Among 9 crystals of 5 elements, we looked for one with a formation energy of -1.035 eV/atom, within 0.100 eV/atom. The formation energy was calculated with MACE-MPA-0 in MACE, candidate by candidate.

Earlier work had computed the mean nearest-neighbour distance for all candidates. The values follow.

```
candidate,mean nearest-neighbour distance (Å)
Zn6Cd6TeSe2S9 (P31m),2.439
SrCaScGeO6 (F-43m),2.099
Ba4HfSnPb2O12 (P4/mmm),2.281
LaZrAlPbO6 (F-43m),2.114
MnFe2CoNi2Pt2 (C2/m),2.623
Si3GeC2S2O2 (P1),1.808
Ga2In2SbAsP2 (Pmm2),2.515
KNaTaNbO6 (Pmm2),2.094
HfNbSiGeO8 (I-4m2),1.773
```

The choice followed earlier results for crystals of 5 elements. In these, the formation energy was mostly higher where the mean nearest-neighbour distance was larger.

We started with SrCaScGeO6. It gave -2.687 eV/atom. This was too low. We picked Ga2In2SbAsP2, with a larger mean nearest-neighbour distance of 2.515 Å. The result was -0.234 eV/atom. Fitting a straight line to the last two results gave a mean nearest-neighbour distance of about 2.379 Å. The next run was on Zn6Cd6TeSe2S9, with 2.439 Å. The value was -0.670 eV/atom. A straight line through the last two results put the target at a mean nearest-neighbour distance of about 2.375 Å. Of the crystals left, Ba4HfSnPb2O12 came nearest, with 2.281 Å. It gave -2.376 eV/atom. The target window for mean nearest-neighbour distance was set at 2.281 Å to 2.439 Å. It followed from the earlier results and the rule that guided the search. No candidate left untried had a mean nearest-neighbour distance inside it. The nearest value was Zn6Cd6TeSe2S9's, -0.670 eV/atom. The search ended there.